At which biaxial strain in the (0001) plane does the density of W4MoN5 (P-6m2) reach 14.74 g/cm³, within 0.04 g/cm³? Calculations with PBEsol in Quantum ESPRESSO answer this. Calculations are available only at the following settings: -2, -1, 0, +1 and +2 %.

At 0 %, the result is 14.90 g/cm³. The value so far is too high. Since stretching a crystal usually lowers its density, the next run moves to +1 %, which gives 14.72 g/cm³. With 14.72 g/cm³ at +1 %, the target of 14.74 g/cm³ is met. The search took two runs. Exactly 14.74 g/cm³ would follow at about +0.89 %, interpolated between the runs.